We determine the strain along [0001] under uniaxial stress at which the volume per atom of Y2C (R-3m) reaches 23.476 Å³ within 0.050 Å³, using r2SCAN calculations in the unnamed code. Calculations are available only at the following settings: -3, -1.5, 0, +1.5 and +3 %.

The first run, at 0 %, gives 23.166 Å³. The current value is too low. Since stretching a crystal usually gives it more volume, the next run uses +1.5 % and gives 23.443 Å³. With this result inside the tolerance, the search concludes after two runs.